# Search over biaxial strain in the (100) plane for a chosen strain normal to the plane of HfTi3O8 (Cm)

I want the biaxial strain in the (100) plane that brings the strain normal to the plane of HfTi3O8 (Cm) to -2.4 %, within 0.3 %, and I find it through r2SCAN calculations in VASP 6.6.1. Runs are possible at -2, -1, +1 and +2 %, and at no settings outside this list.

At +1 %, the first calculation yields -1.3 %.

At this point the result was too high. It is known that a crystal that is stretched in a plane usually gets thinner across it, so the next run used +2 % and gave -2.5 %.

The search is complete after two runs, as the result falls within the tolerance.

Between the runs, the value would pass exactly -2.4 % near +1.92 %.